The volume per atom of Ga3InAs3P (Pm) as a function of share of Ga replaced by Al

This brief looks for the share of Ga replaced by Al at which Ga3InAs3P (Pm) has a volume per atom of 23.31 Å³, to within 0.01 Å³. The calculations use PET-OMAD-S and are run with UPET. For reference, the available settings are 0, 33.3, 66.7 and 100 %, and no others.

At 100 %, the first calculation yields 23.42 Å³. A value above the target at the outermost setting leaves settings on one side only. The next, 66.7 %, yields 23.38 Å³.

The last two points define a straight line that meets the target at about 8 %. At 0 %, the closest available setting, the value is 23.31 Å³. The result meets the target within the tolerance, which ends the search after three runs.